The task was to find the biaxial strain in the (001) plane at which the volume per atom of LaSF (P4/nmm) reached 18.282 Å³, within 0.050 Å³. This was determined with LDA calculations in CP2K. The calculations could be set up at -1.5, 0, +1.5 and +3 % and at no other settings.

The starting point was 0 %. The result was 18.152 Å³.

The last result was too low. The next setting, +3 %, was chosen on the side indicated by the fact that stretching a crystal usually gives it more volume. It gave 18.643 Å³.

With the target between the values at 0 % and +3 %, +1.5 % was chosen next, giving 18.403 Å³.

Between the neighbouring settings 0 % and +1.5 % the result crossed 18.282 Å³, but no available setting came within the tolerance. The best result was 18.403 Å³, from +1.5 %. A linear estimate placed the crossing near +0.8 %.

All runs from the steps above were collected in the table below, earliest first.

| strain (%) | volume per atom (Å³) |
|---|---|
| 0 | 18.152 |
| 3 | 18.643 |
| 1.5 | 18.403 |